We want to find the biaxial strain in the (0001) plane at which ZnIn5 (R32) has a density of 7.38 g/cm³, give or take 0.01 g/cm³. The runs use PBEsol in VASP 6.6.1. The choice is limited to -0.5, 0, +0.5 and +1 %. Runs at other settings are not possible.

A first run at +0.5 % yields 7.30 g/cm³.

The result so far is too low, and stretching a crystal usually lowers its density. On that basis the search continues with -0.5 %, which returns 7.39 g/cm³. This is within the tolerance, so the search ends here.